Objective: an in-plane stress of 4.691 GPa ± 1.000 GPa for Hf3Ru3As2P (P-6), reached by adjusting the biaxial strain in the (11-20) plane. Method: PET-MAD-S 1.6, run in UPET. Runs can only be made at the following settings: -3, -1.5, +1.5 and +3 %.

Starting at -3 %, the result is -10.783 GPa.

Status: the value is too low. It is known that more stretching needs more tensile stress. Setting -1.5 % lies on the side this indicates, and its result is -5.190 GPa.

Fitting a straight line to the last two results puts the target near +1.2 %. A run at +1.5 %, the nearest available setting, yields 4.752 GPa.

This agrees with the target within tolerance, which ends the search.